Target: maximum zone-centre phonon frequency without LO shift of 624 cm⁻¹, tolerance 20 cm⁻¹. Candidates: 13 crystals that contain barium. Method: PW91. Program: SIESTA. Calculations are made one candidate at a time.

For each candidate, the volume per atom from earlier calculations is as follows.

<table>
<tr><th>candidate</th><th>structure</th><th>volume per atom (Å³)</th></tr>
<tr><td>Ba2TiTaO6</td><td>P4/mmm</td><td>13.610</td></tr>
<tr><td>Ba2SnPbO6</td><td>P4/mmm</td><td>15.876</td></tr>
<tr><td>Ba2SrHf3O9</td><td>P4/mmm</td><td>14.626</td></tr>
<tr><td>BaSbBr</td><td>Fdd2</td><td>39.946</td></tr>
<tr><td>BaZr2PbO6</td><td>Pmm2</td><td>15.030</td></tr>
<tr><td>BaZr2SnO6</td><td>Pmm2</td><td>15.040</td></tr>
<tr><td>BaTiO3</td><td>cubic perovskite</td><td>12.985</td></tr>
<tr><td>BaSi2</td><td>CdI2 type</td><td>26.019</td></tr>
<tr><td>Ba2ZrSnO6</td><td>Fm-3m</td><td>14.943</td></tr>
<tr><td>Ba2LaTi3O8</td><td>P4/mmm</td><td>13.578</td></tr>
<tr><td>BaPI</td><td>Cc</td><td>36.922</td></tr>
<tr><td>BaCaTi2O6</td><td>P4mm</td><td>12.621</td></tr>
<tr><td>BaAl2</td><td>cubic Laves</td><td>25.892</td></tr>
</table>

For crystals that contain barium, earlier results indicate that volume per atom and maximum zone-centre phonon frequency without LO shift mostly move in opposite directions: a larger volume per atom goes with a lower maximum zone-centre phonon frequency without LO shift. This relation is used to select candidates. Candidate 1: BaCaTi2O6. Calculated maximum zone-centre phonon frequency without LO shift: 751 cm⁻¹. To lower the result, Ba2SnPbO6 is chosen, whose volume per atom is larger (15.876 Å³). Its value is 613 cm⁻¹. The result agrees with the target of 624 cm⁻¹ within the tolerance. This crystal is therefore the one sought, found after two runs.